At what biaxial strain in the (001) plane does the maximum atomic spin moment of MnAl2FeSn2 (P-4m2) reach 1.92 μB, within 0.01 μB? We answer this with calculations using LDA in SIESTA. The crystal structures used here had been relaxed beforehand with PBEsol. Only the following settings are available for runs: -3.6, -2.4, -1.2 and 0 %.

At −1.2 %, the starting point, the result is 1.86 μB.
The value is below the target. With only one run we do not yet know the direction, so we try 0 % and obtain 1.77 μB.
From a straight line through the last two points we estimate −2.0 %. The closest setting available is −2.4 %, giving 1.92 μB.
Since this is within the tolerance, the search is finished after three runs.